# Setting the minimum direct gap of MgSnO3 (R-3) by thickness of a film with (0001) faces

For MgSnO3 (R-3), the thickness of a film with (0001) faces is sought that brings the minimum direct gap to 3.185 eV, within 0.020 eV, using PBEsol calculations in GPAW. No setting other than 4.7, 9.4, 14.1 and 18.8 Å can be run.

The first run, at 18.8 Å, gives 2.979 eV. An extreme setting was tried first and returned a value below the target. The search continues on the one side left, with 14.1 Å, which gives 3.041 eV.

Still short of the target after a step in the right direction. Going on to 9.4 Å gives 3.190 eV. This is within the tolerance, so the search ends.